### Finding the strain along [0001] under uniaxial stress that gives Hf3N2 (R-3m) the wanted uniaxial stress

The aim is to locate the strain along [0001] under uniaxial stress for which Hf3N2 (R-3m) has a uniaxial stress of 3.6 GPa, accurate to 0.7 GPa, and VASP 6.6.1 calculations at the PBE level serve this purpose. It should be kept in mind that the available settings are limited to -2, -1, +1 and +2 %.

Starting at -1 %, one obtains -3.3 GPa.
The result so far was too low, and since more stretching needs more tensile stress, the next run used +2 %, which gave 6.4 GPa.
On a linear estimate the target lies at about +1.1 %, and at +1 %, the nearest setting available, one obtains 3.2 GPa.
As this result falls within the tolerance around the target of 3.6 GPa, the search stopped at this point.

Taken together, these calculations are summarized below in the order in which they were made.

```
strain (%)	uniaxial stress (GPa)
-1	-3.3
2	6.4
1	3.2
```